The task is to find a pressure for Zr3HfO8 (I-42m). At that pressure, the lattice parameter a should be 5.070 Å, within 0.004 Å. Calculations with SevenNet-l3i5+D3(BJ) in SevenNet answer this. The settings at which a calculation may be performed are restricted to 0, 3, 6 and 12 GPa.

The search begins at 0 GPa. There the value is 5.109 Å. So far the result was too high. It is known that pressure usually shortens the lattice parameters. That pointed to 3 GPa as the next setting. The run gave 5.088 Å. Draw a straight line through the last two results. It meets the target near 5.6 GPa. The closest setting is 6 GPa, which gives 5.068 Å. The target is met within the tolerance. That ends the search after three runs.